Let's search 9 crystals of four elements for one whose effective electron mass comes to 0.129 mₑ, within 0.020 mₑ, calculating one candidate at a time with PBE in VASP 6.6.1. Earlier calculations have the band gap for all the candidates, listed below.

```json
[
  {"candidate": "Ga2Cd3SnO8", "structure": "Cm", "band gap (eV)": 0.4},
  {"candidate": "Cs3BiSbI9", "structure": "P3m1", "band gap (eV)": 1.8},
  {"candidate": "Mg3ZnSi4N8", "structure": "R-3m", "band gap (eV)": 2.6},
  {"candidate": "SrMgTeO", "structure": "Cmcm", "band gap (eV)": 1.7},
  {"candidate": "Li2MgSb2O7", "structure": "I4/mmm", "band gap (eV)": 0.9},
  {"candidate": "Sc3Al2GaN6", "structure": "R3", "band gap (eV)": 2.7},
  {"candidate": "Zr2Si2SO7", "structure": "Cm", "band gap (eV)": 2.8},
  {"candidate": "KLaSn2O6", "structure": "Fm-3m", "band gap (eV)": 1.1},
  {"candidate": "CsLiTeO4", "structure": "I-4", "band gap (eV)": 2.9}
]
```

Here is what guides the choice: among crystals of four elements, a larger band gap mostly goes with a larger effective electron mass, going by earlier results. The search opens with KLaSn2O6, with an effective electron mass of 0.186 mₑ. That is too high, so a crystal with a smaller band gap comes next: Li2MgSb2O7, with a band gap of 0.9 eV. It gives 0.342 mₑ. Here the rule of thumb fails, since Li2MgSb2O7 ends up further from the target, so something besides the band gap plays a part. Since the value is too high, the next candidate should have a smaller band gap. That is Ga2Cd3SnO8, at 0.4 eV, and it yields 0.133 mₑ. That matches 0.129 mₑ, so the search ends here after three runs.